Calculations with HSE06@PBE in GPAW 26.7.0 determine at which biaxial strain in the (001) plane the minimum direct gap of Rb6AlGaO6 (Cm) reaches 4.132 eV, to within 0.008 eV. The crystal structures were relaxed beforehand with PBE. Only the settings -3.6, -2.4, -1.2 and 0 % can be computed.

Run one, at −2.4 %: 4.090 eV.

The value lies below the target. With one point the direction is unknown, so a second run follows at −3.6 %, giving 4.136 eV.

The result lies close enough to 4.132 eV, within the tolerance, and the search is complete.